For Ba2ZrNbO6 (P4/mmm) I look for the biaxial strain in the (100) plane that brings the mean nearest-neighbour distance to 2.195 Å within 0.002 Å. The runs are PBEsol calculations done in VASP. I can only run calculations at the following settings: -2.4, -1.6, -0.8 and 0 %.

A first calculation at 0 % yields 2.218 Å. Because stretching a crystal usually moves its atoms apart, a value that is too high tells me which side to search. I choose -0.8 % and obtain 2.206 Å. A linear estimate from the last two runs puts the target near -1.53 %. I run at -1.6 %, the closest available setting, and get 2.194 Å. The result falls inside the tolerance, and I stop the search at this point.

The table below gathers every run from this entry, in the order I carried them out.

| strain (%) | mean nearest-neighbour distance (Å) |
|---|---|
| 0 | 2.218 |
| -0.8 | 2.206 |
| -1.6 | 2.194 |